## Pressure as a route to a target band gap in CdHgPBr (Pmm2)

Task: find the pressure that gives CdHgPBr (Pmm2) a band gap of 1.444 eV, within 0.020 eV. The answer comes from r2SCAN calculations done in Quantum ESPRESSO 7.5. The structures come from an earlier relaxation with PBEsol. Only 0, 2, 4, 6 and 8 GPa are possible as settings for the runs.

At 0 GPa, the first value is 1.171 eV. The first result, from a setting at the edge of the range, falls short of the target. What is left lies on one side of that setting. The run with 4 GPa follows, and its result is 1.445 eV. This is within the tolerance. The search is complete.